Using HSE06@PBE in GPAW 26.7.0, I look for the strain along [010] under uniaxial stress at which the minimum direct gap of Ge3SnTeSe3 (Pm) equals 0.987 eV, within 0.006 eV. For the structures themselves I relied on a prior relaxation with rev-vdW-DF2. I can only run the calculations at -0.75, 0, +0.75 and +1.5 %, so the answer must be picked from these settings.

I begin with +0.75 %, which yields 1.018 eV.
I am above the target and do not yet know in which direction to go. At 0 % I get 1.060 eV.
According to a linear estimate from the last two runs, about +1.30 % should hit the target. The nearest available choice is +1.5 %. It yields 0.985 eV.
This is within the tolerance of the target, so I stop here after three runs.